The question is which strain along [010] under uniaxial stress gives NbVO4 (Cmmm) a transverse strain of 0.219 %, to within 0.040 %, and it is answered by PBEsol calculations in Quantum ESPRESSO 7.5. Here the available settings are -2, -1, +1 and +2 %, and results exist for no others.

At +2 %, the first run gives a value of −0.385 %. The result up to now is too low. It is known that a crystal that is stretched in one direction usually shrinks across it, so the setting should be changed in that sense, and we therefore try +1 %, obtaining −0.205 %. On a straight line through the last two points, the target lies at about −1.4 %. The closest setting we can use is −1 %, and there the result is 0.219 %. This meets the target of 0.219 % within the tolerance, which ends the search.